Finding the biaxial strain in the (100) plane that sets the maximum zone-centre phonon frequency without LO shift of NaLi3H4 (Pmmm)

For NaLi3H4 (Pmmm), the maximum zone-centre phonon frequency without LO shift should be 1155 cm⁻¹, within 5 cm⁻¹. Which biaxial strain in the (100) plane gives this? PBE calculations in VASP are used to find out. The available settings are -1.5, -0.75, 0, +0.75 and +1.5 %, and no others.

First run: 0 %. Result: 1129 cm⁻¹. This is too low. One run does not show which way to go. So a second run is made at -1.5 %. It gives 1181 cm⁻¹.

A linear estimate from the last two runs gives about -0.75 %. The closest setting we can use is -0.75 %. The result is 1154 cm⁻¹. The result is close enough to 1155 cm⁻¹. The search ends after three runs.

All runs described above are listed here in order.

```
strain (%)  max. phonon at Γ, no LO shift (cm⁻¹)
0                                           1129
-1.5                                        1181
-0.75                                       1154
```